For Ga3SbP2 (I-4m2), we look for the biaxial strain in the (110) plane that brings the mean nearest-neighbour distance to 2.3826 Å, within 0.0020 Å. The runs are done with PBEsol in VASP. Runs can only be done at -4.5, -3, -1.5 and 0 %. Nothing in between is available.

The first run, at 0 %, gives 2.4221 Å. The value so far is too high. Since stretching a crystal usually moves its atoms apart, the next run moves to −1.5 %, which gives 2.4090 Å. From a linear estimate through the last two points, the target lies near −4.5 %. The closest available setting, −4.5 %, yields 2.3838 Å. This meets the tolerance, which ends the search after three runs.